The aim is to find which of 9 crystals that contain zirconium has a Young's modulus of 201.45 GPa to within 10.00 GPa. Candidates are taken one at a time and calculated with PBEsol in the unnamed plane-wave code. Earlier calculations provide the volume per atom of every candidate, as summarized in the following table.

| candidate | structure | volume per atom (Å³) |
|---|---|---|
| Mg2Zr3TiO10 | Cm | 12.86 |
| ZrNbMo2N4 | P2/m | 10.50 |
| ZrTiRe4 | P6_3mc | 16.50 |
| ZrMnIrGe | F-43m | 14.57 |
| ZrHf3O8 | P2/m | 12.54 |
| ZrHfNbN3 | P3m1 | 11.22 |
| ZrRu2Si2 | I4/mmm | 15.31 |
| Zr3CN2 | Immm | 12.11 |
| Zr3Ta5N8 | Amm2 | 10.87 |

In crystals that contain zirconium, as earlier results show, the Young's modulus mostly decreases as the volume per atom becomes larger. This served as our guide in the search. Our first candidate, Zr3CN2, gives a Young's modulus of 420.66 GPa. Too high, so we move to a larger volume per atom. The candidate ZrRu2Si2 has 15.31 Å³ and gives 221.82 GPa. Since the value is too high, the next choice is ZrTiRe4, with a larger volume per atom of 16.50 Å³. Its result is 197.84 GPa. That matches the target of 201.45 GPa, and the search stops after three runs.